Looking through films that contain antimony for the right electron affinity

The search ran over 12 films that contain antimony, looking for an electron affinity of 4.50 eV within 0.02 eV. Candidates were calculated one after another with PBE in Quantum ESPRESSO. From earlier calculations we already had the band gap of each candidate, listed below.

```
candidate            crystal structure                    film  band gap (eV)
Cd2Si2SbAs3(11-20)                   –  8 Å, Sb at the surface           0.26
LaYSb2(11-20)                     R-3m                   4.5 Å           0.69
InB2Sb3(100)                      Imm2                   7.9 Å           0.27
Ga3SbAsP(010)                       Cm                   8.2 Å           1.02
Ge2BiSbTe5(010)                     Cm                  12.3 Å           0.70
Ga4SbAs2P(010)                      Cm                   8.2 Å           1.02
B2SbAs(11-20)                      R3m                   3.6 Å           1.08
Ga3Sb2P(110)                         –  13 Å, P at the surface           0.20
Al2Ga4Sb4AsP(010)                    –   9 Å, P at the surface           0.65
Sb2Te2S(010)                      C2/m                   6.2 Å           0.25
Al3Ga3Bi2SbAs3(010)                 Cm                   6.4 Å           0.17
In5Sb4As(100)                    I-4m2                   9.3 Å           0.58
```

We relied on a trend from earlier results for films that contain antimony: a larger band gap mostly came with a smaller electron affinity.

Our first calculation was for Cd2Si2SbAs3(11-20) and gave an electron affinity of 4.42 eV. Since the result was below the target, we moved to a smaller band gap and took Al3Ga3Bi2SbAs3(010) (0.17 eV), which gave 4.59 eV. The linear estimate from the last two results gave a band gap of about 0.22 eV for the target. Nearest among the rest was Ga3Sb2P(110), at 0.20 eV, with a result of 4.49 eV. So this crystal was the one, and the search ended.